# Selection of crystals that contain carbon by elastic constant C44

The task is to identify which of 11 crystals that contain carbon has an elastic constant C44 of 171.95 GPa, within 6.00 GPa. The elastic constant C44 is calculated for one candidate at a time with PET-OMat-S in UPET. Values of the formation energy from earlier calculations are available for all candidates and are tabulated below.

| candidate | structure | formation energy (eV/atom) |
|---|---|---|
| PrMn3C2 | P6/mmm | −0.03 |
| NbMoCN | P3m1 | −0.40 |
| Hf3V2CN4 | R-3m | −1.37 |
| Re3SnC | Pm-3m | 0.48 |
| Ti2VC2N | I4mm | −1.04 |
| YNbC2 | R-3m | −0.46 |
| Ta3Al2W3C4 | P-3m1 | −0.27 |
| ScVC2 | R-3m | −0.48 |
| NbAlSiC | P-3m1 | 0.00 |
| Hf5NbCN5 | P3m1 | −1.56 |
| Zr2BC | R-3m | −0.66 |

Earlier results for crystals that contain carbon show that those with a higher formation energy mostly have a lower elastic constant C44. This guides the choice of the next candidate. Starting with NbAlSiC, the calculation yields an elastic constant C44 of 4.22 GPa. Since the result falls short of the target, the next candidate should have a lower formation energy. This is Hf5NbCN5 (−1.56 eV/atom), which gives 175.36 GPa. The search is therefore complete, with this crystal as the result after two runs.